# Search among crystals of space group P4mm for a target density of states near the Fermi level

Among 9 crystals of space group P4mm, the one with a density of states near the Fermi level of 1.0 states/eV per atom, within 0.1 states/eV per atom, is sought. The density of states near the Fermi level is calculated with PBE in SIESTA 5.4.2 for one candidate at a time. The geometries are those obtained from an earlier relaxation with r2SCAN. Known values of the mean atomic mass for the candidates are collected in the table below.

| candidate | mean atomic mass (u) |
|---|---|
| TiCuRuW | 99.1 |
| TiCuPtW | 122.6 |
| Hf3TiCN3 | 79.7 |
| ZrTaNb2N4 | 64.3 |
| TiCuRhW | 99.5 |
| TiCuIrW | 121.9 |
| Hf3SiCN3 | 77.2 |
| WMoSi3Ge | 72.8 |
| TiTaNb2N4 | 58.8 |

Earlier results for crystals of space group P4mm show that those with a higher mean atomic mass mostly have a higher density of states near the Fermi level. This is used to guide the choice of candidates. As the first candidate, WMoSi3Ge is calculated, and its density of states near the Fermi level comes out as 0.1 states/eV per atom. The last result falls short of the target. A candidate with a higher mean atomic mass is therefore calculated: TiCuPtW (122.6 u), which yields 1.0 states/eV per atom. This is within the tolerance around the target of 1.0 states/eV per atom, so this crystal is the one sought. The search is ended after two runs.